The task is to find, among 10 crystals of space group I-42d, a crystal whose minimum direct gap is 5.87 eV. A deviation of 0.20 eV is allowed. The calculations use HSE06 in the unnamed code, one crystal after another.

The table lists the mean nearest-neighbour distance for each candidate. These values come from earlier calculations.

```
candidate  mean nearest-neighbour distance (Å)
SiO2                                    1.6100
SnO2                                    1.9322
LiInS2                                  2.4498
AlCuTe2                                 2.6125
ZnSnAs2                                 2.5181
ZnGeP2                                  2.3441
GeO2                                    1.7402
CO2                                     1.3828
GaAlSb2                                 2.6628
GaAlAs2                                 2.4600
```

To choose, we look at earlier results for crystals of space group I-42d. There, a smaller minimum direct gap mostly goes with a larger mean nearest-neighbour distance. We start with GaAlAs2. The result is 2.08 eV. The value falls short of the target. Next is SnO2, with a smaller mean nearest-neighbour distance, namely 1.9322 Å. The calculation gives 4.14 eV. A straight line through the last two results puts the target at a mean nearest-neighbour distance of about 1.4890 Å. Of the crystals left, CO2 comes nearest, with 1.3828 Å. It gives 10.42 eV. By a linear estimate, the target needs a mean nearest-neighbour distance of about 1.7809 Å. The nearest crystal left is GeO2, with 1.7402 Å. Its value is 5.99 eV. So this is the crystal we wanted. The search took four runs.